Tuning the lattice parameter a of Al4AsP3 (R3m) through the share of As replaced by Sb

The aim of this part of the work was to locate the share of As replaced by Sb for which the lattice parameter a of Al4AsP3 (R3m) equals 4.0107 Å within a tolerance of 0.0040 Å. The calculations were carried out with PBE in VASP. Since runs are possible only at 0, 33.3, 66.7 and 100 %, the answer is restricted to these values.

We began at 0 %, where the calculation yields 3.9317 Å. With the first run at the edge of the range giving too low a value, the search could continue in one direction only, and the run at 33.3 % then gave 3.9592 Å. From a linear estimate through the previous two runs, the target should lie at about 96 %. The closest setting that can be used is 100 %, and it gives 4.0126 Å. This value lies within the tolerance, so the search was complete after three runs.